**Selecting from crystals of space group R3m by volume per atom**

We are given 14 crystals of space group R3m. We look for one whose volume per atom equals 25.74 Å³ to within 0.50 Å³. Each candidate is calculated separately with PBEsol in SIESTA.

Each candidate's mean atomic mass is given below. These values are known before the search begins.

| candidate | mean atomic mass (u) |
|---|---|
| Si2GeC | 35 |
| In5As4P | 90 |
| MgCdS2 | 50 |
| Al2PN | 25 |
| Cu4TeSeS2 | 66 |
| Na2V2S3O3 | 29 |
| SnPbSeS | 109 |
| Zn4HgS5 | 62 |
| Li4NiHg2Sn | 76 |
| Ga2SbAs | 84 |
| BaTiO3 | 47 |
| SnTe | 123 |
| CrAgS2 | 56 |
| NaAlBrN | 36 |

Among crystals of space group R3m, a higher mean atomic mass mostly goes with a larger volume per atom. This is known from earlier results. It helps us choose the next candidate.

Step 1: calculate Si2GeC. The result is 15.98 Å³.

The result falls short of the target. The next candidate should have a higher mean atomic mass. We take Ga2SbAs, whose mean atomic mass is 84 u, and obtain 26.06 Å³.

The result agrees with the target 25.74 Å³ within the tolerance. The search ends with this crystal after two runs.